The question here is at which biaxial strain in the (001) plane the in-plane stress of GaBAs2 (P-4m2) reaches 4.009 GPa, within 0.400 GPa. We answer it with MS2 calculations in VASP. We can run the calculation at -2, -1, +1 and +2 %, and at no other setting.

At +1 %, the first calculation gives 2.453 GPa. The result so far is too low, and more stretching needs more tensile stress. On that basis the search continues with +2 %, which returns 4.287 GPa. This is within the tolerance, so the search ends here. If we interpolate between the runs, the setting for exactly 4.009 GPa comes out at about +1.85 %.